The question here is which of 10 crystals that contain aluminium has a maximum zone-centre phonon frequency without LO shift of 304.5 cm⁻¹, within 20.0 cm⁻¹. The maximum zone-centre phonon frequency without LO shift is calculated one candidate at a time with PET-MAD-S 1.6 in UPET. For each candidate, the bulk modulus is already known from previous calculations. The values are:

| candidate | bulk modulus (GPa) |
|---|---|
| Sr4VAlO8 (C2/m) | 130.03 |
| SrAl2GaSi (P-3m1) | 54.30 |
| LiY6Al (P-6m2) | 38.63 |
| YAlN2 (P3m1) | 137.96 |
| AlAgPt2F12 (P-1) | 29.47 |
| YSc2Al2N5 (R-3m) | 203.02 |
| Zr5Al2C3 (R-3m) | 128.09 |
| Al2GaIn2N5 (R3m) | 172.13 |
| Al5GaN6 (P31m) | 192.75 |
| Nb3Al (Fm-3m) | 141.36 |

Since earlier results for crystals that contain aluminium show that a higher bulk modulus mostly goes with a higher maximum zone-centre phonon frequency without LO shift, the bulk modulus serves as a guide in this search. We start with YSc2Al2N5, which gives 736.7 cm⁻¹. This is too high, so a crystal with a lower bulk modulus is next: SrAl2GaSi, whose bulk modulus is 54.30 GPa. It gives 352.7 cm⁻¹. A straight line through the last two results places the target at a bulk modulus of about 35.63 GPa. The closest remaining candidate is LiY6Al (38.63 GPa), which gives 303.0 cm⁻¹. Since this is within the tolerance of the target, no further crystals need to be examined.